Calculations with PBE+D3(BJ) in VASP are used to find the strain along [1-100] under uniaxial stress at which GaTlSeS (P-6m2) has a density of 6.10 g/cm³, to within 0.01 g/cm³. No settings other than -2, -1, 0, +1 and +2 % were considered in the runs.

A first run at -2 % gives 6.21 g/cm³. So far the value is too high. 0 % is tried next, since stretching a crystal usually lowers its density. It gives 6.16 g/cm³. The target is estimated at about +2.4 % by a straight line through the last two points. A run at +2 %, the nearest available setting, gives 6.10 g/cm³. The target is thus met within the tolerance after three runs.

The complete sequence of runs is given in the table below.

| strain (%) | density (g/cm³) |
|---|---|
| -2 | 6.21 |
| 0 | 6.16 |
| 2 | 6.10 |